For Na4SeS (P4/mmm), the biaxial strain in the (001) plane is sought at which the minimum direct gap equals 3.849 eV to within 0.007 eV. The runs are done with PBE0@PBE in GPAW 26.7.0. Structures used here come from an earlier relaxation with PBEsol. Runs are available only at -2, -1, 0, +1 and +2 %.

Starting at 0 % gives a value of 3.883 eV. The value is above the target. To find the direction, a second run is made at +2 %, giving 3.795 eV.

A linear estimate from the last two results puts the target near +0.8 %. The closest setting is +1 %, which gives 3.852 eV. This lies within the tolerance of the target, so the search ends.

The runs described above are collected below in chronological order.

\begin{tabular}{lr}
\hline
strain (\%) & minimum direct gap (eV) \\
\hline
0 & 3.883 \\
2 & 3.795 \\
1 & 3.852 \\
\hline
\end{tabular}